Which of the crystals of space group P4/nmm has the wanted Fermi velocity

Goal: find, among 11 crystals of space group P4/nmm, a crystal whose Fermi velocity is 3.41 ×10⁵ m/s within 0.10 ×10⁵ m/s. Calculations use LDA in CP2K 2026.2, one candidate at a time. For guidance, the table gives the known mean atomic mass of every candidate.

```
candidate,mean atomic mass (u)
TiNi,53.3
InP,72.9
TiAg,77.9
NiSe,68.8
FeTe,91.7
CoS,45.5
ZrIn,103.0
InAs,94.9
TiAl,37.4
InBi,161.9
TiGa,58.8
```

Previous data on crystals of space group P4/nmm link a higher mean atomic mass to a higher Fermi velocity in most cases, and that steers which candidate comes next.

First candidate: InP, with a Fermi velocity of 4.00 ×10⁵ m/s. Above target, so the next pick is TiGa, whose mean atomic mass, 58.8 u, is lower. Result: 2.76 ×10⁵ m/s. A linear estimate from the last two results places the target near a mean atomic mass of 66.2 u. The closest remaining candidate is NiSe (68.8 u), which gives 3.33 ×10⁵ m/s. Found it. This crystal meets the tolerance after three runs.